Setting the strain normal to the plane of Al2GaInN4 (P3m1) by biaxial strain in the (0001) plane

The goal is the biaxial strain in the (0001) plane at which Al2GaInN4 (P3m1) has a strain normal to the plane of -0.5 %, to within 0.1 %. Each run uses PBE in VASP 6.6.1. Only -2, -1, +1 and +2 % are open to calculation.

A first calculation at -2 % gives 1.0 %. The value so far is too high. Since a crystal that is stretched in a plane usually gets thinner across it, the next setting is -1 %. It gives 0.5 %. Assuming a straight line through the last two runs, the target falls at about +1.0 %. The nearest setting, +1 %, gives -0.5 %. This meets the target, -0.5 %, within the tolerance. The search took three runs.

Here are all the runs, in the order they were done.

<table>
<tr><th>strain (%)</th><th>normal strain (%)</th></tr>
<tr><td>-2</td><td>1.0</td></tr>
<tr><td>-1</td><td>0.5</td></tr>
<tr><td>1</td><td>-0.5</td></tr>
</table>